**Locating a prescribed effective electron mass within crystals that contain zinc**

The aim is to find, among 15 crystals that contain zinc, one with an effective electron mass of 0.152 mₑ, within 0.010 mₑ. Candidates are calculated one after the other with PBE+D3(BJ) in CP2K.

From earlier calculations, the band gap is known for each candidate. The values are:

\begin{tabular}{lr}
\hline
candidate & band gap (eV) \\
\hline
ZnO (rock salt) & 0.793 \\
MgZn2Cd2Te5 (R3m) & 0.781 \\
MgZnH4O4 (C2/m) & 2.998 \\
Zn2Sn3O8 (C2/m) & 1.165 \\
Mg2ZnCl6 (C2/m) & 4.566 \\
ZnSn7O8 (Cm) & 0.720 \\
Zn4SiGeSn2N8 (P1) & 1.307 \\
ZnCdTeSe (P-4m2) & 0.597 \\
MgZnSn2O6 (R3) & 1.693 \\
MgZn2CdTe4 (Cm) & 1.096 \\
Zn4Te3Se (P-43m) & 1.053 \\
SrZnAsI (Pmm2) & 0.929 \\
K4Zn3CdO6 (P1) & 1.188 \\
MgZn4Se4S (Imm2) & 1.482 \\
Zn3SeS2 (P3m1) & 1.485 \\
\hline
\end{tabular}

Among crystals that contain zinc, a larger band gap has mostly gone with a larger effective electron mass in earlier results. The search uses this as a guide.

1. The first candidate is MgZn4Se4S. Its effective electron mass comes out as 0.122 mₑ.
2. The value is too low. The candidate MgZnSn2O6 has a larger band gap, 1.693 eV, and its result is 0.217 mₑ.
3. Since the value is above the target, the search moves to a smaller band gap. Zn3SeS2, at 1.485 eV, yields 0.144 mₑ.

The crystal meets the criterion, so no further candidate is needed. Total: three runs.